Using r2SCAN in the unnamed code, I searched for the biaxial strain in the (0001) plane at which RbNiCl3 (P6_3/mmc) has a mean nearest-neighbour distance of 2.6157 Å, within 0.0010 Å. Settings other than -2.25, -1.5, -0.75 and 0 % could not be run, so only those values are covered.

First try: 0 %, which gives 2.6218 Å. Here the physics helps: stretching a crystal usually moves its atoms apart. With the current value too high, the search moves to -0.75 %, giving 2.6153 Å. That is within tolerance of the target, so the search stops here.